## Picking a crystal from crystals that contain oxygen by its maximum zone-centre phonon frequency without LO shift

Which of 16 crystals that contain oxygen has a maximum zone-centre phonon frequency without LO shift of 660 cm⁻¹, within 20 cm⁻¹? To find out, the maximum zone-centre phonon frequency without LO shift is calculated with MACE-MPA-0 in MACE, one candidate at a time.

Earlier calculations already provide the mean nearest-neighbour distance of each candidate, listed in the table below.

| candidate | mean nearest-neighbour distance (Å) |
|---|---|
| CrCd2MoO8 (I-4m2) | 1.831 |
| Lu3MgO (Pm-3m) | 2.574 |
| Sr2PtSO6 (I4/m) | 1.949 |
| LuYTa2O8 (P2) | 1.986 |
| Ce2ZrCoO6 (Fm-3m) | 2.160 |
| K3LiCr2O8 (P-3m1) | 1.941 |
| YScIn2O6 (P-3m1) | 2.152 |
| YNbO4 (Pmc2_1) | 2.070 |
| MgSiO3 (R32) | 1.854 |
| Sr2SiO4 (I4/mmm) | 2.056 |
| Y2TaBiO7 (Imma) | 2.128 |
| LaGdSeO2 (P3m1) | 2.489 |
| FeIrBi2O6 (P4mm) | 2.066 |
| In4GeO8 (C2/m) | 2.029 |
| Ba3ZrSn2O9 (P4/mmm) | 2.269 |
| Na2GeSnO4 (P-6m2) | 2.142 |

In earlier calculations on crystals that contain oxygen, a larger mean nearest-neighbour distance has mostly been accompanied by a lower maximum zone-centre phonon frequency without LO shift, which gives the search a sensible direction.

The first candidate is FeIrBi2O6, and its maximum zone-centre phonon frequency without LO shift comes out at 611 cm⁻¹. The result falls short, which calls for a crystal with a smaller mean nearest-neighbour distance. The choice falls on In4GeO8, at 2.029 Å, and the calculation gives 671 cm⁻¹. That is within the tolerance, so this crystal is the one the search was looking for, found after two runs.